The goal is a density of 4.597 g/cm³ for TiO2 (P4_2/mnm), within 0.020 g/cm³. We vary the biaxial strain in the (110) plane and calculate with LDA in VASP. Calculations are available only at -3, -1.5, 0, +1.5 and +3 %.

Run one uses −1.5 % and gives 4.483 g/cm³.

The current result is too low. It is known that stretching a crystal usually lowers its density. The search therefore moves to −3 %, which gives 4.597 g/cm³. This is within the tolerance of the target, so the search stops.